Finding the pressure that gives In (I4/mmm) the Fermi velocity we want

This example shows how to search for the pressure that brings the Fermi velocity of In (I4/mmm) to 15.021 ×10⁵ m/s, within 0.050 ×10⁵ m/s. Each run is a PBE calculation in GPAW. Only the following settings are available for the runs: 0, 1, 2, 3 and 4 GPa.

We begin at 0 GPa, which gives 14.477 ×10⁵ m/s.

Because the first run was already at an extreme setting and came out too low, only settings in the other direction remain. We therefore move to 1 GPa, which gives 14.753 ×10⁵ m/s.

If we draw a straight line through the last two results, it meets the target at roughly 2.0 GPa. We therefore run at 2 GPa, the closest available setting, and get 14.998 ×10⁵ m/s.

That is close enough to the target of 15.021 ×10⁵ m/s, and we can stop.

For reference, here are all of the runs from this example, in the order we made them.

| pressure (GPa) | mean Fermi velocity (×10⁵ m/s) |
|---|---|
| 0 | 14.477 |
| 1 | 14.753 |
| 2 | 14.998 |